## Target isotopically pure lattice thermal conductivity at 300 K of YNiSb (half-Heusler) and the corresponding strain along [001] under uniaxial stress

For YNiSb (half-Heusler), the strain along [001] under uniaxial stress that brings the isotopically pure lattice thermal conductivity at 300 K to 6.9 W/(m K) within 0.1 W/(m K) was sought through calculations with PET-OMat-S in UPET 0.3.1. Calculations can be performed only at the following settings: -1.5, 0, +1.5 and +3 %.

Initially, a value of 8.6 W/(m K) was obtained at 0 %.

As the value was too high and the direction of change was not yet known, a second run was made at +1.5 %. It gave 7.7 W/(m K).

A linear estimate from the last two runs places the target near +2.8 %. The run was made at +3 %, the closest setting available, and gave 6.9 W/(m K).

The target of 6.9 W/(m K) was thus met within the tolerance, and no further runs were made.